At which biaxial strain in the (100) plane does the Fermi velocity of ZrNbSiGe (Pmmm) come to 5.565 ×10⁵ m/s, within 0.005 ×10⁵ m/s? This question is addressed by r2SCAN calculations performed with VASP 6.6.1. Runs are available exclusively at -1, -0.5, 0, +0.5 and +1 %, and no intermediate settings were examined.

Starting at +0.5 %, we obtain 5.633 ×10⁵ m/s.

The value is too high. Since one run alone does not show which way to proceed, a further run is made at +1 %, which yields 5.647 ×10⁵ m/s.

The direction of the last step was incorrect. Reversing to 0 % gives 5.601 ×10⁵ m/s.

A linear estimate from the two latest runs gives approximately −0.78 %. Running at the nearest available setting, −1 %, yields 5.541 ×10⁵ m/s.

A linear estimate based on the last two runs places the target near −0.60 %. The closest setting available is −0.5 %, which yields 5.568 ×10⁵ m/s.

The target is reproduced within the tolerance, and the search terminates at this point.

The runs described above are listed below in the order in which they were carried out.

```
strain (%)  mean Fermi velocity (×10⁵ m/s)
0.5                                  5.633
1                                    5.647
0                                    5.601
−1                                   5.541
−0.5                                 5.568
```